**Search over strain along [001] under uniaxial stress for a chosen volume per atom of ZrPtS4 (P2/m)**

The volume per atom of ZrPtS4 (P2/m) was to be brought to 20.549 Å³, within 0.010 Å³, by choosing the strain along [001] under uniaxial stress. Each run used MACE-MPA-0+D3(BJ) in MACE 0.3.16. Runs were possible only at 0, +1, +2 and +3 %.

The search started at +1 %, which gave 20.383 Å³. The last value came out too low. As stretching a crystal usually gives it more volume, the appropriate side was clear, and +2 % produced 20.470 Å³. From a straight line through the last two points, the target lay at about +2.9 %. A run at the nearest available setting, +3 %, returned 20.546 Å³. The result fell inside the tolerance, so no further runs were made. The search took three runs.